Memo: change in volume per atom requirement and candidate selection among tin-doped crystals that contain silicon

Question: which of 11 tin-doped crystals that contain silicon has a change in volume per atom of 1.51 %, within 0.10 %? The change in volume per atom is calculated for one candidate at a time with r2SCAN in the unnamed plane-wave code. For each candidate, the distance to the site's neighbours is already known from earlier calculations:

| candidate | crystal structure | defect | mean distance to neighbours (Å) |
|---|---|---|---|
| WSi2 | P6_222 | Sn-doped, cell of 27 atoms | 2.710 |
| Ca5Si3 | I4/mcm | Sn-doped, cell of 32 atoms | 3.342 |
| Zr5Si3 | P6_3/mcm | Sn-doped, cell of 32 atoms | 3.006 |
| MgSiO3 | R-3 | Sn-doped, cell of 70 atoms | 2.335 |
| BeAg2SiS4 | I-4 | Sn-doped, cell of 40 atoms | 2.405 |
| Nb2WSi3C6 | P3m1 | Sn-doped, cell of 48 atoms | 2.349 |
| FeCo2Si | Heusler | Sn-doped, cell of 32 atoms | 2.534 |
| SiC | P6_3mc | Sn-doped, cell of 72 atoms | 2.282 |
| SrAl2GaSi | P-3m1 | Sn-doped, cell of 40 atoms | 2.734 |
| SiO2 | P3_221 | Sn-doped, cell of 27 atoms | 1.920 |
| BaSi2 | P4_332 | Sn-doped, cell of 48 atoms | 2.656 |

Earlier results for tin-doped crystals that contain silicon show that those with a larger distance to the site's neighbours mostly have a smaller change in volume per atom. This guides the choice of candidates. The first candidate is Sn-doped Nb2WSi3C6, and its change in volume per atom comes out as 4.25 %. The value is above target. A larger distance to the site's neighbours should help, so Sn-doped Zr5Si3 (distance to the site's neighbours 3.006 Å) was run next and gives 1.55 %. The crystal meets the requirement, so no further candidates are checked. Total: two runs.